The aim is to find the biaxial strain in the (001) plane at which the strain normal to the plane of ZnSnAs2 (I-42d) reaches −1.0 %, within 0.1 %. This is determined by a series of r2SCAN calculations in the unnamed code. Calculations are available only at the following settings: -1, -0.5, +0.5 and +1 %.

At −0.5 %, the initial calculation yields 0.5 %. The result up to this point is too high. Given that a crystal that is stretched in a plane usually gets thinner across it, the setting +0.5 % is examined next. It gives −0.5 %. A straight line through the last two results reaches the target at about +1.00 %. The nearest available setting, +1 %, gives −1.0 %. This value satisfies the tolerance, and the search therefore ends.

The complete set of runs, arranged in the order in which they were made, is given in the table below.

| strain (%) | normal strain (%) |
|---|---|
| −0.5 | 0.5 |
| 0.5 | −0.5 |
| 1 | −1.0 |